Which thickness of a film with (100) faces gives In2Se3 (Imm2) an electron affinity of 4.40 eV, to within 0.02 eV? PBE+D4 runs in VASP settle this. The geometries come from a prior relaxation with PBE. Runs are possible only at the following settings: 4.2, 6.2, 8.3 and 10.4 Å.

The first run, at 10.4 Å, gives 4.53 eV.

The value from the first run, taken at an end of the range, is too high. This leaves the settings on one side only, and 8.3 Å comes next, giving 4.41 eV. The result is close enough to 4.40 eV, and the search is complete after two runs.